## The shear modulus of crystals of three elements: a search for a target value

The task is to find, among 8 crystals of three elements, one whose shear modulus equals 109.38 GPa within 4.00 GPa. Calculations with LDA in SIESTA 5.4.2 are done one candidate at a time. The mean nearest-neighbour distance of each candidate is known from earlier calculations. The values are listed below.

```
candidate	mean nearest-neighbour distance (Å)
KLiSe (P4/nmm)	2.80
BaNbO3 (cubic perovskite)	2.19
YInN2 (P4/mmm)	2.37
Ge2SeS (P4/mmm)	2.74
AlGaSe3 (R32)	2.51
GaInSb2 (P4/mmm)	2.93
HfTeSe (P3m1)	2.71
Na4H3Cl (Pm-3m)	2.53
```

The choice is guided by a trend. For crystals of three elements, those with a larger mean nearest-neighbour distance mostly show a lower shear modulus.

First, AlGaSe3 is calculated. Its shear modulus is 33.99 GPa.

Too low. We move to a smaller mean nearest-neighbour distance and select BaNbO3, with 2.19 Å. There the value is 106.75 GPa.

The search is complete after two runs. This is the crystal sought.